# Setting the mean nearest-neighbour distance of CoNi3Pd2 (C2) by adjustment of strain along [001] under uniaxial stress

The objective is a mean nearest-neighbour distance of 2.563 Å for CoNi3Pd2 (C2), to within 0.002 Å, by adjusting the strain along [001] under uniaxial stress. Each run is an EAM calculation in LAMMPS. Only the following settings can be evaluated: -3, -2, -1 and 0 %.

A first calculation at 0 % yields 2.585 Å. The value so far is too high. Since stretching a crystal usually moves its atoms apart, the next run uses −2 %, which gives 2.562 Å.

This meets the tolerance, and the search is complete after two runs. If interpolated between the runs, exactly 2.563 Å would correspond to approximately −1.91 %.